Screening films with (001) faces that contain carbon by surface energy

The task is to find, among 14 films with (001) faces that contain carbon, a crystal with a surface energy of 1.46 J/m², to within 0.10 J/m². Each candidate is calculated separately with r2SCAN in VASP 6.6.1. For every candidate, the mean nearest-neighbour distance is already known from earlier calculations. Here they are.

| candidate | crystal structure | film | mean nearest-neighbour distance (Å) |
|---|---|---|---|
| TiC(001) | rock salt | 8.6 Å | 2.1235 |
| Ta2NbC3(001) | Cmcm | 6.7 Å | 2.1571 |
| Ti3CN2(001) | I4/mmm | 12.7 Å | 2.0932 |
| ZrTa2C3(001) | I4/mmm | 13.5 Å | 2.1984 |
| TaC(001) | rock salt | 11.1 Å | 2.1830 |
| Zn2C(001) | P4_2/mnm | 6.6 Å | 1.9528 |
| LaC2(001) | I4/mmm | 16.3 Å | 1.7203 |
| NbC(001) | rock salt | 8.9 Å | 2.1389 |
| TiTa2C3(001) | Immm | 18.7 Å | 2.1725 |
| Hf2TaC3(001) | Immm | 14.5 Å | 2.2202 |
| Hf2NbC3(001) | I4/mmm | 20.4 Å | 2.2394 |
| MgC2(001) | I4/mmm | 14.1 Å | 1.5655 |
| Ag2CO3(001) | P2_1/m | 14.8 Å | 1.5781 |
| Nb3CN2(001) | Immm | 4.7 Å | 2.1444 |

A trend from earlier results guides the choice. Among films with (001) faces that contain carbon, those whose mean nearest-neighbour distance is larger mostly have a surface energy that is higher.

Our first calculation is for Hf2TaC3(001). The surface energy is 3.61 J/m².

Too high. To bring the value down, we move to a smaller mean nearest-neighbour distance. The next candidate is LaC2(001) with 1.7203 Å, and it gives 0.92 J/m².

That is too low, so next we pick a crystal with a larger mean nearest-neighbour distance: Zn2C(001), at 1.9528 Å. It gives 1.37 J/m².

That is close enough to 1.46 J/m², and the search ends with this crystal.